Which of 12 crystals of space group P1 that contain chlorine has a density of 2.128 g/cm³, within 0.100 g/cm³? To answer this, the density is calculated for one candidate at a time with PBE in VASP 6.6.1.

Listed below is the mean atomic mass of each candidate, known before the search.

```
candidate  mean atomic mass (u)
K2NaBCl6                     32
Cd3Cl2                       82
PbBiCl5                      85
Al4Cl                        29
Al2Cl                        30
K4Cl3                        38
WCl5                         60
RuH2Cl                       35
Hf7Cl                       161
Na4ICl3                      41
GeCl3                        45
Si4Cl                        30
```

For crystals of space group P1 that contain chlorine, earlier results indicate that the density is mostly higher where the mean atomic mass is higher. This trend guides the choice.

First in line is Na4ICl3. Its calculated density is 2.559 g/cm³. This is too high, so a crystal with a lower mean atomic mass comes next: RuH2Cl, whose mean atomic mass is 35 u. It gives 5.514 g/cm³. The result for RuH2Cl moved away from the target, against the rule of thumb, so the mean atomic mass is not all that determines the outcome. The search continues. Since the result exceeds the target, the next candidate is Al4Cl, with a lower mean atomic mass of 29 u. Its result is 2.148 g/cm³. With this value inside the tolerance, the search is complete after three runs.